**Looking through crystals that contain aluminium for a given band gap**

Among 11 crystals that contain aluminium, I searched for one with a band gap of 5.05 eV, within 0.10 eV. The calculations used LDA in FLEUR MaX-R8.1, one candidate per run. Before these calculations, the structures were relaxed with PBEsol.

Each candidate's mean atomic mass is already available. I list them below.

| candidate | mean atomic mass (u) |
|---|---|
| Al2GaN3 (I-4m2) | 27.62 |
| AlGaSbAs (R3m) | 73.35 |
| GaAl3N4 (C2/m) | 25.84 |
| ScAl3O6 (R3) | 22.19 |
| AlCuSe2 (R-3m) | 62.12 |
| CaAl2 (cubic Laves) | 31.35 |
| TiAl2PbO6 (P4/mmm) | 40.50 |
| Mn3AlC (Pm-3m) | 40.76 |
| ScAl2InN4 (P2/m) | 33.72 |
| Ti6AlSiC4 (P-6m2) | 32.53 |
| Ga3AlN4 (Pm) | 36.52 |

The choice was guided by earlier results for crystals that contain aluminium. In those, a higher mean atomic mass mostly came with a smaller band gap.

The first candidate is AlCuSe2. Its band gap comes out as 0.88 eV.

The value is too low. Next came GaAl3N4, with a lower mean atomic mass of 25.84 u. That gives 2.78 eV.

That is too low. So the next candidate has a lower mean atomic mass: ScAl3O6, at 22.19 u. It gives 5.09 eV.

So this is the crystal that meets 5.05 eV.